# Biaxial strain in the (0001) plane as a control parameter for the Fermi velocity of MoP (WC type)

Calculations with PBE in Quantum ESPRESSO are used to locate the biaxial strain in the (0001) plane at which MoP (WC type) has a Fermi velocity of 5.665 ×10⁵ m/s, within 0.050 ×10⁵ m/s. Calculations are available only at 0, +1.2, +2.4 and +3.6 %.

The first run, at +3.6 %, gives 4.914 ×10⁵ m/s.

A value that is too low at the extreme setting of the range leaves only one direction open. The search continued with +2.4 % and obtained 5.290 ×10⁵ m/s.

A straight line through the last two runs reaches the target at about +1.2 %. The nearest available setting is +1.2 %, which gives 5.657 ×10⁵ m/s.

With this result inside the tolerance, the search is complete.

All runs described in this section are collected in the following table, in the order in which they were performed.

```
strain (%)  mean Fermi velocity (×10⁵ m/s)
3.6                                  4.914
2.4                                  5.290
1.2                                  5.657
```